# Finding the biaxial strain in the (0001) plane that gives Fe5CuSe6 (R-3) a chosen mean nearest-neighbour distance

At which biaxial strain in the (0001) plane does the mean nearest-neighbour distance of Fe5CuSe6 (R-3) come to 2.510 Å? The tolerance is 0.001 Å. To answer this, I ran MACE-MPA-0 calculations in MACE 0.3.16. Results can be computed for 0, +0.5, +1 and +1.5 %, but not for any other setting.

The search begins at 0 %. Here the result is 2.498 Å. So far the result is too low. Since stretching a crystal usually moves its atoms apart, the next setting should be +0.5 %. The run with +0.5 % gives 2.501 Å.

The direction of the last step was correct. It was just too small. A run further on, at +1 %, gives 2.505 Å. A straight line through the last two runs reaches the target at about +1.62 %. The nearest available setting is +1.5 %. It gives 2.510 Å. This value is close enough to 2.510 Å. No further runs are needed.